Question: at which biaxial strain in the (100) plane does the density of TiCu (P4/nmm) reach 6.350 g/cm³, within 0.010 g/cm³? Answered by calculations with HSE06 in the unnamed code. Given: calculations can be carried out at -2.4, -1.2, 0, +1.2 and +2.4 % and at no intermediate or further setting.

First result, at 0 %, is 6.492 g/cm³.

Result so far: too high. Known relation: stretching a crystal usually lowers its density. Next setting accordingly: +1.2 %. Value: 6.421 g/cm³.

The linear estimate is about +2.4 %, and the nearest setting available is +2.4 %. It gives 6.345 g/cm³.

This is within the tolerance, and the search ends.